Among 13 crystals that contain germanium, one with a volume per atom of 20.142 Å³, within 0.700 Å³, is sought. Calculations use PBEsol in VASP, for one candidate at a time.

Each candidate is listed below with its known mean atomic mass.

| candidate | structure | mean atomic mass (u) |
|---|---|---|
| CdAuGe8 | Cmmm | 89.04 |
| Si2Ge3Sn3 | Fmm2 | 78.77 |
| TaGeSn2O8 | Pmm2 | 51.58 |
| GeC3 | Imm2 | 27.17 |
| Ge5Sn3 | Pm | 89.91 |
| GeO2 | Fd-3m | 34.88 |
| ZrGeO4 | Pmn2_1 | 37.98 |
| NiCuGe2 | Pnnm | 66.87 |
| Nb5Ge3 | I4/mcm | 85.30 |
| KGaGeO4 | P6_3 | 35.06 |
| SiGe2Sn3N6 | C2/m | 51.13 |
| GeSb2Te3Se | Imm2 | 111.13 |
| ZnGeO3 | R32 | 37.20 |

Earlier results for crystals that contain germanium show that those with a higher mean atomic mass mostly have a larger volume per atom. This guides the choice of candidate.

The first candidate is TaGeSn2O8. Its volume per atom comes out at 11.080 Å³.

The value falls short of the target. A higher mean atomic mass is called for. Nb5Ge3 has 85.30 u and gives 16.296 Å³.

By a straight line through the last two results, the target needs a mean atomic mass of about 110.16 u. We pick GeSb2Te3Se, whose mean atomic mass of 111.13 u is closest. It gives 30.064 Å³.

The last two results define a straight line. It meets the target at a mean atomic mass of about 92.52 u. Ge5Sn3, at 89.91 u, is nearest among those left. It yields 27.026 Å³.

This lies above the target. We therefore try CdAuGe8, whose mean atomic mass is lower, at 89.04 u. Its result is 20.462 Å³.

This crystal meets the target of 20.142 Å³. No more candidates need testing.